Selection of crystals of space group P3m1 that contain oxygen by elastic constant C12

The question addressed here is which of 11 crystals of space group P3m1 that contain oxygen has an elastic constant C12 of 96.4 GPa, within 2.0 GPa. The elastic constant C12 is calculated for one candidate at a time with MACE-MPA-0 in MACE. The formation energies of the candidates are known from previous calculations and are given below.

```
candidate	formation energy (eV/atom)
Zn2SeO	-0.950
Zn3SnO4	-1.412
LaEuO3	-3.225
ZrHfNbPb3O9	-2.479
Rb2KTa3O9	-2.749
CaZnCd2O4	-1.671
MgZnO2	-2.169
GaCuO2	-1.162
MgHg3S3O	-0.545
CaZn5O6	-1.752
MgZn2Cd3O6	-1.513
```

For crystals of space group P3m1 that contain oxygen, the elastic constant C12 has been found in most cases to decrease as the formation energy increases, which informs the selection of the next candidate.

1. The first calculation concerns MgZn2Cd3O6 and yields an elastic constant C12 of 76.8 GPa.
2. As the result is too low, ZrHfNbPb3O9 is chosen next, its formation energy of -2.479 eV/atom being lower. It produces 97.8 GPa.

This crystal thus satisfies the condition of the search, which ends here.